Search for a specified maximum zone-centre phonon frequency without LO shift in crystals of four elements

Which of 11 crystals of four elements has a maximum zone-centre phonon frequency without LO shift of 384.91 cm⁻¹, within 20.00 cm⁻¹? We answer this by calculating the maximum zone-centre phonon frequency without LO shift of one candidate after another with PET-OMat-S in UPET. Values of volume per atom for all candidates, known from earlier calculations, are collected in the table below.

| candidate | structure | volume per atom (Å³) |
|---|---|---|
| Na3CaYTe4 | P-43m | 38.89 |
| ZrHfAl2Ni2 | P-62m | 15.82 |
| InTlAsI | Fmmm | 33.47 |
| Al3Ga3AsP5 | P1 | 21.30 |
| Pt2IrMo3Si3 | P3m1 | 17.08 |
| La2Al3Ga3Pd4 | P6/mmm | 18.79 |
| TbCoAgB2 | I-4m2 | 12.88 |
| Hf2VAlO8 | I-4 | 10.46 |
| GaInAsP | Pmm2 | 25.06 |
| HfTi3C3N | R3m | 10.66 |
| MnFeCo3Pt3 | R-3m | 13.29 |

Earlier results for crystals of four elements show that those with a larger volume per atom mostly have a lower maximum zone-centre phonon frequency without LO shift. This guides the choice of candidates.

The calculation begins with Na3CaYTe4 and yields 216.68 cm⁻¹. The value is too low. We therefore turn to InTlAsI, whose volume per atom is smaller at 33.47 Å³, and obtain 202.61 cm⁻¹. The value for InTlAsI lies further from the target than expected from the volume per atom. This shows that the volume per atom is not all that counts. The search proceeds. Since the result falls short of the target, the next candidate has a smaller volume per atom. This is GaInAsP (25.06 Å³), which gives 306.20 cm⁻¹. A straight line through the two most recent results meets the target at a volume per atom near 18.67 Å³. The nearest remaining candidate, La2Al3Ga3Pd4 with 18.79 Å³, gives 394.35 cm⁻¹. This crystal is therefore the one sought, found after four runs.